This example shows how to search 9 single layers for an electron affinity of 4.392 eV, to within 0.070 eV, by calculating the electron affinity of one candidate at a time with PBE+D3(BJ) in VASP 6.6.1. Note for beginners: the structures were not relaxed with the same method. That step was done beforehand with r2SCAN.

Earlier calculations provide the following values of the band gap for the candidates.

```
candidate     band gap (eV)
Bi2Sb4Te3Se6          0.720
Mg2ZnCl6              4.871
CaMg4ZnCl12           4.902
Ga2InSe2S             1.800
BiSbTe2S              0.810
BiSbTe2Se             0.688
Bi2Sb2Te4SeS          0.723
In2Sb4Te3Se6          0.293
CaMg2Cl6              5.576
```

Among single layers, a larger band gap has mostly gone with a smaller electron affinity in earlier results, and this helps us decide what to try next.

1. We start with In2Sb4Te3Se6, whose electron affinity comes out as 5.090 eV.
2. Too high. Following the rule of thumb, we move to a larger band gap and try Ga2InSe2S (1.800 eV), which gives 4.018 eV.
3. A linear estimate from the last two results suggests a band gap of about 1.274 eV. Among those left, BiSbTe2S is nearest at 0.810 eV. Its result is 4.424 eV.

That falls within the tolerance, so the search among the crystals is complete.